Among 9 crystals of space group Cm that contain carbon, which has a bulk modulus of 87.27 GPa, within 8.00 GPa? To find out, we calculated the bulk modulus of one candidate at a time with PET-OMat-S in UPET. From earlier calculations, the formation energy of each candidate is known. We list these values here.

```
candidate	formation energy (eV/atom)
Si8Ge2SnC	0.19
Hf2Ta3CN4	-1.21
Si4SnC	0.42
Ta2WMo3C6	-0.12
Si7Ge2SnC2	0.28
Nb3W3C5	-0.22
ZrNb3C2	-0.52
Si7Ge3SnC	0.22
Ta3Si3C5	0.15
```

For crystals of space group Cm that contain carbon, earlier results indicate that the bulk modulus is mostly lower where the formation energy is higher. The choice of candidates follows this trend. For the first candidate, Si7Ge3SnC, the calculation yields a bulk modulus of 77.57 GPa. This is below the target, so we turned to Si8Ge2SnC, whose formation energy of 0.19 eV/atom is lower. Its result is 82.38 GPa. This crystal is the one we were looking for, and the search ends here.